The aim is to identify which of 13 iodine-doped crystals has a substitution energy of −0.42 eV, within 0.06 eV. The substitution energy is calculated for one candidate at a time, using MACE-MPA-0+D3(BJ) in MACE 0.3.16. The distance to the site's neighbours of each candidate is known from earlier calculations and is listed below.

| candidate | crystal structure | defect | mean distance to neighbours (Å) |
|---|---|---|---|
| GaIn3Se2S2 | P3m1 | I-doped, cell of 32 atoms | 2.78 |
| KLiTe | P4/nmm | I-doped, −1% biaxial strain in the (001) plane, cell of 24 atoms | 3.12 |
| WMoSe4 | Pmma | I-doped, cell of 24 atoms | 2.74 |
| GaTlSeS | P3m1 | I-doped, cell of 32 atoms | 2.77 |
| Cd5TeSeS3 | R3m | I-doped, cell of 40 atoms | 3.00 |
| Bi2Sb4Te9 | P-1 | I-doped, cell of 30 atoms | 3.22 |
| WMoSe2S2 | P3m1 | I-doped, cell of 24 atoms | 2.76 |
| Bi2Te2S | R-3m | I-doped, cell of 35 atoms | 3.22 |
| Al8Se7S | Pm | I-doped, cell of 32 atoms | 2.76 |
| Ga4TeSe3 | P3m1 | I-doped, +2.4% biaxial strain in the (0001) plane, cell of 32 atoms | 2.76 |
| MoSeS | Cm | I-doped, cell of 24 atoms | 2.74 |
| ZnHg3Se2S2 | Pmm2 | I-doped, cell of 32 atoms | 3.02 |
| As2Te3 | C2/m | I-doped, cell of 30 atoms | 3.20 |

Among iodine-doped crystals, a larger distance to the site's neighbours has mostly been found together with a lower substitution energy in earlier results, and the search is directed accordingly. Starting with I-doped Bi2Te2S, the result obtained is −0.55 eV. The value lies below the target. The search therefore moves to I-doped As2Te3, whose distance to the site's neighbours of 3.20 Å is smaller, and obtains −0.45 eV. This crystal meets the criterion, and no further candidates need to be examined.